The question here is at which pressure the maximum zone-centre phonon frequency without LO shift of ScTiN2 (P4/mmm) comes within 3.0 cm⁻¹ of 640.5 cm⁻¹. I answered it with PBEsol calculations in VASP 6.6.1. Calculations are possible at 0, 5, 10 and 15 GPa only, and at no other setting.

My first run was at 0 GPa, and the result is 605.9 cm⁻¹. My first run used a setting at one end of the range, and its value came out too low. That leaves only the settings on one side, so I ran 10 GPa next. It gives 641.5 cm⁻¹.

I accepted this value, since it lies within the tolerance, and made no further runs. From an interpolation between the runs, I estimate that exactly 640.5 cm⁻¹ is reached near 9.72 GPa.